Which value of the biaxial strain in the (0001) plane gives TaNbVN3 (P-6) the required density

We want the biaxial strain in the (0001) plane that brings the density of TaNbVN3 (P-6) to 9.846 g/cm³, with a tolerance of 0.030 g/cm³. To find it, we run calculations with PBE in GPAW at several settings. Keep in mind that results can be obtained for -4.5, -3, -1.5 and 0 % only, so those are the settings we can check.

The first run, at 0 %, gives 9.393 g/cm³. The current value is too low, and stretching a crystal usually lowers its density. Both together point to -3 % as the next setting. Running it gives 9.830 g/cm³. We are within the tolerance now, and the search stops.